## On the biaxial strain in the (001) plane at which KCoO2 (I-42d) attains a set mean nearest-neighbour distance

At which biaxial strain in the (001) plane does the mean nearest-neighbour distance of KCoO2 (I-42d) come to 2.1028 Å, within 0.0010 Å? Calculations with PET-OMat-S, run in UPET 0.3.1, are used to answer this. The available settings are limited to -1.5, -0.75, 0, +0.75 and +1.5 %.

First, +1.5 % is tried, giving 2.1099 Å. So far the result is too high. It is known that stretching a crystal usually moves its atoms apart. The next setting was therefore 0 %, which gave 2.0965 Å. A straight line through the two latest results meets the target at about +0.71 %. The setting +0.75 % is taken as nearest and gives 2.1031 Å. With this, the target of 2.1028 Å is matched within the tolerance. The search ends here.